NiCu5 (C2/m): choosing the thickness of a film with (010) faces to reach a target surface energy

The question here is at which thickness of a film with (010) faces the surface energy of NiCu5 (C2/m) reaches 1.557 J/m², within 0.004 J/m². We answer it with SevenNet-0 calculations in SevenNet. Keep in mind that calculations can be run only at 3.8, 7.5, 11.3 and 15.1 Å, so the answer has to be one of these settings.

At 11.3 Å, the first calculation gives 1.542 J/m². The value is below the target. With only one point we cannot tell the direction, so we try 3.8 Å next and get 1.626 J/m².

The target is now bracketed by 3.8 Å and 11.3 Å. A run at 7.5 Å, in between, gives 1.555 J/m². This meets the target of 1.557 J/m² within the tolerance, so no further runs are needed.